This search looked for a crystal among 11 crystals of two elements with a minimum optical phonon frequency of 66.1 cm⁻¹, within 7.0 cm⁻¹. The minimum optical phonon frequency was computed one candidate at a time, with r2SCAN+D4 in the unnamed plane-wave code.

Earlier calculations had given the volume per atom for each candidate, as shown in the following table.

```
candidate  structure  volume per atom (Å³)
AuBr        P4_2/ncm                  27.9
Bi5Sb3           R3m                  34.2
MgO         wurtzite                  11.7
GaS         P6_3/mmc                  21.6
InP         wurtzite                  25.5
SiS2            Ibam                  24.6
AcCl3         P6_3/m                  28.6
AcBr3         P6_3/m                  33.3
CdF2        fluorite                  12.9
SiO2          C222_1                  14.4
AcI3          P6_3/m                  42.0
```

Since earlier results for crystals of two elements mostly paired a larger volume per atom with a lower minimum optical phonon frequency, this was used to decide which candidate to try.

First, MgO was calculated, giving a minimum optical phonon frequency of 198.9 cm⁻¹. This was too high, so a crystal with a larger volume per atom was chosen next: AcCl3, whose volume per atom was 28.6 Å³. It gave 66.0 cm⁻¹. This identified the crystal that had been sought, so no more candidates were checked.